Transverse strain of Ti3NbSi2Ge2 (Pmmm) as a function of strain along [001] under uniaxial stress

We want the strain along [001] under uniaxial stress at which Ti3NbSi2Ge2 (Pmmm) has a transverse strain of 0.394 %, with a tolerance of 0.090 %. Each run is a PBEsol calculation in CP2K 2026.2. Only the following settings can be used in a run: -2, -1, +1 and +2 %.

We start at +1 %. The result is -0.417 %. The next run uses -2 % and gives 0.873 %. This choice follows from two facts: the value so far is too low, and a crystal that is stretched in one direction usually shrinks across it. A straight line through the last two runs reaches the target at about -0.9 %. The nearest available setting is -1 %, and it gives 0.435 %. The result meets the target of 0.394 % within the tolerance. The search stops here.